## Search among crystals of four elements for a given formation energy

Target for this search: a formation energy of -0.6085 eV/atom, within 0.0900 eV/atom, among 15 crystals of four elements. The candidates are calculated one by one with PBEsol in VASP 6.6.1. For each candidate, the mean nearest-neighbour distance is available from earlier work and is summarised here.

| candidate | mean nearest-neighbour distance (Å) |
|---|---|
| Nb3AlPtMo3 (Pmm2) | 2.5794 |
| ScGaGeO (R-3m) | 2.1668 |
| Sr2Zr2Te3Se3 (Amm2) | 2.8546 |
| NaLi3Nb4O12 (R3) | 1.9381 |
| Ti3Nb3Al2C4 (P-3m1) | 2.2477 |
| KScTeS (Pmm2) | 2.6859 |
| LiAlGeO4 (I-4) | 1.8022 |
| Zr2SiGeSe8 (Pmmm) | 2.5319 |
| YInB2N4 (Pmmm) | 2.1751 |
| La2Si3N4O3 (P-42_1m) | 1.8181 |
| TiCo3Ir3Mo (P-4m2) | 2.5950 |
| YGa4BN6 (P3m1) | 1.8774 |
| Ca2Si2P3Br3 (Cm) | 2.4764 |
| ScTlCu2O4 (P-3m1) | 1.9074 |
| Zr2TiPb3O9 (Pm) | 2.0493 |

In earlier work on crystals of four elements, crystals with a larger mean nearest-neighbour distance have mostly shown a higher formation energy. The next candidate is chosen with this in mind. Starting with ScGaGeO, the result was -1.3028 eV/atom. As the value is too low, the search moved to a larger mean nearest-neighbour distance, choosing Ca2Si2P3Br3 (2.4764 Å). The calculation gave -0.7228 eV/atom. The straight line through the two latest results met the target at a mean nearest-neighbour distance of about 2.5374 Å, and Zr2SiGeSe8, at 2.5319 Å, was the nearest candidate left. It gave -0.5958 eV/atom. The result matches the target of -0.6085 eV/atom, so this is the crystal that was looked for. The search took three runs.